The question is which of 10 crystals of four elements has a transverse speed of sound of 2.45 km/s, within 0.08 km/s. I calculated the transverse speed of sound one candidate at a time with PET-MAD-S 1.6+D3(BJ) in UPET. The table below lists the volume per atom of every candidate, as known from earlier calculations.

```
candidate	volume per atom (Å³)
Zn2GaCuS4 (I-42m)	18.796
Zn2GeSe2S2 (P-42m)	22.364
Li2VBiO6 (R3)	10.144
Cd3Hg2Se2S3 (R3m)	26.606
Hf3SiGe2N8 (Pm)	13.931
Zr3HfSi4S4 (I4mm)	16.666
Zn2Cd4TeS5 (P3m1)	24.425
Al2Cu2SeS3 (C2)	18.782
Ba2TiSnO6 (P4/mmm)	13.327
Sc2In2N3F3 (C2)	13.468
```

Among crystals of four elements, a larger volume per atom has mostly gone with a lower transverse speed of sound in earlier results. I relied on that when picking candidates.

1. I began with Sc2In2N3F3. Its transverse speed of sound comes out at 3.16 km/s.
2. This is too high, so a crystal with a larger volume per atom is next: Al2Cu2SeS3, with 18.782 Å³. It gives 2.85 km/s.
3. Linearly, the last two results point to a volume per atom of about 25.639 Å³. The nearest remaining crystal is Cd3Hg2Se2S3 with 26.606 Å³. It comes out at 1.45 km/s.
4. The straight line through the last two points hits the target around a volume per atom of 21.017 Å³. Zn2GeSe2S2 is closest among the rest, with 22.364 Å³, and gives 2.43 km/s.

This is the one, and the search ends here.